Candidates among crystals of the CsCl type with a prescribed density

Which of 8 crystals of the CsCl type has a density of 4.24 g/cm³, within 0.10 g/cm³? Candidates were calculated one after another with PBEsol in VASP 6.6.1. The mean atomic mass of each candidate is already known and listed below.

```
candidate  mean atomic mass (u)
ZnCo                       62.2
ZnIr                      128.8
CdAg                      110.1
ScV                        47.9
ZnRh                       84.1
MnCo                       56.9
VCo                        54.9
BiSb                      165.4
```

Among crystals of the CsCl type, a higher mean atomic mass has mostly gone with a higher density in earlier results. The search was guided by this relation. With VCo as the first candidate, the density is 7.83 g/cm³. Next, ScV was chosen for its lower mean atomic mass of 47.9 u, since the previous value was too high. It yields 4.26 g/cm³. After two runs, ScV gives 4.26 g/cm³, which meets the target of 4.24 g/cm³.